The task: find the biaxial strain in the (110) plane at which LiCl (rock salt) has a minimum direct gap of 7.55 eV, to within 0.02 eV. Each run is an HSE06@PBE calculation in GPAW. The crystal structures were relaxed beforehand with another method, PBEsol. Keep in mind that runs can be done at 0, +0.8, +1.6 and +2.4 % and nowhere in between.

The first run, at 0 %, gives 7.88 eV.

The first result, taken at an end of the range, was too high. That leaves settings on one side only, so we go on with +1.6 %, which yields 7.66 eV.

A linear estimate from the last two runs points to about +2.40 %, so we run at +2.4 %, the closest setting, and get 7.54 eV.

This meets the target within the tolerance, and the search ends.

The runs described above appear below in the same order as they were made.

| strain (%) | minimum direct gap (eV) |
|---|---|
| 0 | 7.88 |
| 1.6 | 7.66 |
| 2.4 | 7.54 |